Calculations at the rev-vdW-DF2 level in CP2K 2026.2 are used here to find at which strain along [1-100] under uniaxial stress the Fermi velocity of Ru (hcp) equals 6.32 ×10⁵ m/s, within 0.01 ×10⁵ m/s. For now, the runs are limited to the settings 0, +1.2, +2.4 and +3.6 %.

At +3.6 %, the first result is 6.25 ×10⁵ m/s.

Too low at the extreme setting means the remaining settings are all on one side. The next run uses +1.2 % and returns 6.37 ×10⁵ m/s.

The linear estimate through the last two points is about +2.2 %. At +2.4 %, the nearest setting available, the result is 6.32 ×10⁵ m/s.

Being within the tolerance, this result concludes the search.